We sought the strain along [010] under uniaxial stress at which the volume per atom of KNaTe2H2 (Pm) reached 29.43 Å³ to within 0.03 Å³, using PBE calculations in VASP 6.6.1. The available runs covered 0, +1.2, +2.4 and +3.6 % and no other settings.

We started at 0 %, which gave 29.04 Å³.

The result so far was too low. It is known that stretching a crystal usually gives it more volume, so +1.2 % was chosen next and gave 29.25 Å³.

From a straight line through the last two points, the target lay at about +2.2 %. The run at +2.4 %, the nearest setting, gave 29.43 Å³.

At +2.4 %, with 29.43 Å³, the target of 29.43 Å³ was met. The search took three runs.